**Setting the volume per atom of GaAs (wurtzite) by strain along [11-20] under uniaxial stress**

Objective: find the strain along [11-20] under uniaxial stress at which the volume per atom of GaAs (wurtzite) reaches 22.696 Å³, within 0.010 Å³. Method: r2SCAN calculations in GPAW 26.7.0. Runs are available only at the following settings: -2.25, -1.5, -0.75 and 0 %.

Run 1 at -0.75 %: 22.798 Å³. Status: too high. Because stretching a crystal usually gives it more volume, the search moves to -1.5 %, which yields 22.697 Å³. This is within tolerance of the target, and the search ends.